**Finding the biaxial strain in the (11-20) plane that gives B2SbAs (R3m) a chosen lattice thermal conductivity at 300 K**

For B2SbAs (R3m), the question is which biaxial strain in the (11-20) plane brings the lattice thermal conductivity at 300 K to 209.65 W/(m K) within 5.00 W/(m K). Calculations with PET-MAD-S 1.6 in UPET 0.3.1 were used to find out. Because the available runs cover just 0, +1.5, +3 and +4.5 %, the question can only be answered to the resolution of these settings.

A first run was made at 0 %, and the result is 257.37 W/(m K). The first run used the setting at one end of the available range, and the value it gave was too high. This meant that only the settings on one side of it were left to try, so the next run used +3 %, which gave 209.36 W/(m K).

This is within the tolerance, so the search ended here. An interpolation between the runs suggests that exactly 209.65 W/(m K) corresponds to about +2.98 %.